The aim is to find the biaxial strain in the (0001) plane at which LuYO3 (P3m1) has a birefringence of -0.0156, to within 0.0030. Runs are made with PBE in VASP 6.6.1. The available settings are -3, -1.5, 0, +1.5 and +3 %. Runs at other values are not possible.

At 0 % the result is -0.0439. Too low. One run alone does not tell which way to move, so a second run follows at +3 %, giving -0.0144. That is close enough to the target -0.0156, and the search ends after two runs. For exactly -0.0156, interpolation between the runs suggests a setting of about +2.88 %.